We require a crystal, from 8 crystals that contain sulfur, whose volume per atom is 20.988 Å³ (tolerance 0.200 Å³). Each candidate is calculated in turn with Quantum ESPRESSO at the PBE level.

The mean atomic mass of each candidate is already known and is listed below.

```
candidate  structure  mean atomic mass (u)
Pb4Te2SeS       C2/m                 149.4
Zn2SeS         F-43m                  60.4
LiInS         P4/mmm                  51.3
WSBr           F-43m                  98.6
ZrTi3S8         C222                  40.9
Sn2SeS        P4/mmm                  87.1
Zn4CdS5          R3m                  53.4
Cs2Al2SO3       R-3m                  50.0
```

In crystals that contain sulfur, earlier calculations show the volume per atom tending to be larger when the mean atomic mass is higher. Candidates are chosen with this in mind.

The first candidate is Pb4Te2SeS, with a volume per atom of 31.730 Å³. Since the value is too high, the search moves to a lower mean atomic mass and takes Cs2Al2SO3 (50.0 u), which yields 20.989 Å³. This crystal meets the requirement, and no further candidates need checking.